# Selecting from crystals that contain phosphorus by minimum direct gap

The target is a minimum direct gap of 1.00 eV, within 0.07 eV, among 12 crystals that contain phosphorus. Each candidate is calculated separately with HSE06@PBE in GPAW. The structures were relaxed beforehand with PBE. The mean atomic mass of each candidate is already known:

```json
[
  {"candidate": "Bi4PClO4", "structure": "C2/m", "mean atomic mass (u)": 96.6},
  {"candidate": "Al2Ga3AsP4", "structure": "Imm2", "mean atomic mass (u)": 46.2},
  {"candidate": "InAgPCl", "structure": "P3m1", "mean atomic mass (u)": 72.3},
  {"candidate": "Al8GaInP10", "structure": "Cm", "mean atomic mass (u)": 35.5},
  {"candidate": "Ba2NaLiP2", "structure": "P-62m", "mean atomic mass (u)": 61.1},
  {"candidate": "Ca3PN", "structure": "Pm-3m", "mean atomic mass (u)": 33.0},
  {"candidate": "K4P3I3", "structure": "Cm", "mean atomic mass (u)": 63.0},
  {"candidate": "Al4In3As2P5", "structure": "Cm", "mean atomic mass (u)": 54.1},
  {"candidate": "Al5GaP6", "structure": "P3m1", "mean atomic mass (u)": 32.5},
  {"candidate": "Al2GaP2N", "structure": "I-4m2", "mean atomic mass (u)": 33.3},
  {"candidate": "GaBP2", "structure": "R3m", "mean atomic mass (u)": 35.6},
  {"candidate": "In6AsP5", "structure": "Cm", "mean atomic mass (u)": 76.6}
]
```

Earlier results for crystals that contain phosphorus show that those with a higher mean atomic mass mostly have lower values of minimum direct gap. This guides the choice.

For Al2GaP2N, the first candidate, the minimum direct gap is 1.15 eV. The value is too high, so GaBP2 is tried next for its higher mean atomic mass of 35.6 u. It gives 1.99 eV. The result for GaBP2 moved away from the target, against the rule of thumb, so the mean atomic mass is not all that counts. The search goes on. Being too high, the result points towards a higher mean atomic mass. The choice falls on InAgPCl (72.3 u), which gives 1.55 eV. This is more than the target, which points toward a higher mean atomic mass. Bi4PClO4, with 96.6 u, gives 1.00 eV. This is the crystal that was looked for, and the search ends.